## Finding the share of Na replaced by Li that gives Na (bcc) a target mean nearest-neighbour distance

We search for the share of Na replaced by Li at which the mean nearest-neighbour distance of Na (bcc) reaches 3.081 Å within 0.030 Å, computing each run with WC in SIESTA 5.4.2. Runs are possible only at 0, 37.5, 87.5 and 100 %, and the search therefore stays within this set.

Starting at 100 %, we find 2.976 Å.

With the first setting at the edge of the range and its value too low, the search has only one direction to go. It proceeds to 87.5 %, which gives 3.075 Å. This lies within the tolerance, and the search ends after two runs.